### Finding the biaxial strain in the (010) plane that gives HfGe2SnO8 (Cmm2) a chosen volume per atom

The biaxial strain in the (010) plane is varied until the volume per atom of HfGe2SnO8 (Cmm2), calculated with SevenNet-l3i5 in SevenNet, lies within 0.05 Å³ of 10.99 Å³. The choice is limited to -2.4, -1.2, 0, +1.2 and +2.4 %, since runs are possible only there.

The first result, at +1.2 %, is 11.43 Å³. The value so far is too high. Since stretching a crystal usually gives it more volume, the next setting is 0 %, which gives 11.20 Å³. A linear estimate from the last two runs puts the target near -1.1 %. The closest available setting is -1.2 %, which gives 10.98 Å³. The search therefore ends, since the result is within the tolerance.

The complete set of runs, in chronological order, is given in the table.

| strain (%) | volume per atom (Å³) |
|---|---|
| 1.2 | 11.43 |
| 0 | 11.20 |
| -1.2 | 10.98 |